**Selection of a candidate from crystals of space group Cmmm that contain selenium on the basis of formation energy**

The aim of this search is to identify, among 12 crystals of space group Cmmm that contain selenium, one whose formation energy equals -0.62 eV/atom to within 0.04 eV/atom. Each candidate was calculated individually with GPAW at the PBEsol level.

The mean atomic mass of each candidate is already known and is listed below.

```
candidate    mean atomic mass (u)
VWSe4                       91.78
VAlSe2O2                    44.64
ZrTiSe2S2                   60.19
TaWSe4                     113.45
Pb10Te5SeS4                145.86
TaBiSe4                    117.64
NbWSe4                      98.77
NbSeO                       62.63
GaIn3Se4                    91.26
HfSn3Se8                    97.20
NbVSe4                      76.62
Ge7SnSe4S4                  66.95
```

Among crystals of space group Cmmm that contain selenium, a higher mean atomic mass has in earlier results mostly gone with a higher formation energy. The selection of candidates was guided accordingly. Starting with VWSe4, the calculated formation energy is -0.34 eV/atom. The value lies above the target. The next candidate, NbVSe4, has a lower mean atomic mass of 76.62 u and yields -0.62 eV/atom. This crystal is therefore the one sought, and the search ends here.